The task is to find the biaxial strain in the (001) plane at which MnAgO2 (Cmcm) has a mean nearest-neighbour distance of 1.975 Å, within 0.001 Å. For this, calculations are made with PBEsol in VASP 6.6.1. For this question, the settings at which runs can be carried out are 0, +1, +2 and +3 %, and no others.

To begin with, a calculation is made at 0 %. It gives 1.968 Å. So far the result is too low. It is known that stretching a crystal usually moves its atoms apart. Accordingly, +1 % is tried next, and 1.971 Å is obtained.

From the last two runs, a straight line gives about +2.3 % for the target. The closest available setting, +2 %, is chosen, and 1.975 Å is found. The target is therefore met within the tolerance, and the search ends here after three runs.

For reference, every run made so far is given below, in order.

| strain (%) | mean nearest-neighbour distance (Å) |
|---|---|
| 0 | 1.968 |
| 1 | 1.971 |
| 2 | 1.975 |